**Finding the share of Y replaced by Zr at which YB2 (P6/mmm) reaches a set elastic constant C33**

Task: set the share of Y replaced by Zr so that the elastic constant C33 of YB2 (P6/mmm) is 452.10 GPa, within 5.00 GPa. Method: PBEsol. Program: VASP. Calculations can be done at 0, 25, 75 and 100 % and at no other setting.

Run 1 is at 0 %. It gives 348.10 GPa. The first run used a setting at one end of the range. Its value was too low. Only settings on one side remain. The next run uses 25 %. It gives 363.64 GPa. The step helped, but more is needed. At 75 %, the run gives 419.44 GPa. Not far enough yet. Going further, to 100 %, gives 450.56 GPa. The target 452.10 GPa is met within the tolerance. The search ends here.